**Locating a required mean nearest-neighbour distance among crystals that contain lithium**

From a set of 9 crystals that contain lithium, a crystal with a mean nearest-neighbour distance of 2.7067 Å, within 0.0400 Å, is to be found. For this, PBE+D3(BJ) calculations in GPAW are carried out on one candidate after another. Values of mean atomic mass, already available for each candidate, are as follows.

```
candidate	structure	mean atomic mass (u)
LiHS	Pmc2_1	13.3
LiICl2	R-3m	51.2
LiInTe2	P3m1	94.2
Li2PbPN	P4/mmm	53.2
Li2PbSbN	P4/mmm	71.4
Li2PbAsN	P4/mmm	62.0
BaLiBi	P-62m	117.8
LiBiS2	P4/mmm	70.0
Li2O	Pn-3m	10.0
```

Earlier results show a trend for crystals that contain lithium: those with a higher mean atomic mass mostly have a larger mean nearest-neighbour distance. Candidates are chosen with this in mind.

The first calculation concerns LiHS. Its mean nearest-neighbour distance comes out at 1.7176 Å.

As the value is too low, a candidate with a higher mean atomic mass is selected, namely LiInTe2, with 94.2 u. Its result is 2.6972 Å.

This lies within the tolerance, and the crystal is accordingly the one being looked for.